# Looking through elemental crystals for a target electron mean free path at 300 K

Among 14 elemental crystals, one with an electron mean free path at 300 K of 13.79 nm, within 2.00 nm, is wanted. The calculations are done with r2SCAN in the unnamed plane-wave code, candidate by candidate.

From earlier calculations, the candidates have the following values of Fermi velocity.

| candidate | mean Fermi velocity (×10⁵ m/s) |
|---|---|
| Cu (fcc) | 11.4 |
| Na (hcp) | 10.9 |
| Lu (hcp) | 3.0 |
| Li (R-3m) | 8.5 |
| Cu (R-3m) | 10.6 |
| Hf (P6/mmm) | 3.4 |
| In (Cmce) | 7.3 |
| Au (I4/mmm) | 14.3 |
| Cd (P6_3/mmc) | 11.2 |
| Nb (bcc) | 5.9 |
| Mo (bcc) | 8.4 |
| Pd (P6_3/mmc) | 2.4 |
| Sc (hcp) | 2.4 |
| Na (C2/m) | 10.5 |

We can narrow the search with a trend seen in earlier results for elemental crystals: those with a higher Fermi velocity mostly also have a longer electron mean free path at 300 K.

The first candidate is Pd, with an electron mean free path at 300 K of 4.44 nm.

That is too low. Moving to a higher Fermi velocity, we take Hf, whose Fermi velocity is 3.4 ×10⁵ m/s. Its result is 5.12 nm.

Since the result is below the target, we look for a higher Fermi velocity. Nb, at 5.9 ×10⁵ m/s, gives 2.38 nm.

With Nb, the value moved away from the target. The rule of thumb does not hold here, which means the Fermi velocity is not all that counts. We continue. Since the result is below the target, we look for a higher Fermi velocity. Mo, at 8.4 ×10⁵ m/s, gives 13.23 nm.

The search ends here, as this crystal matches what we were looking for.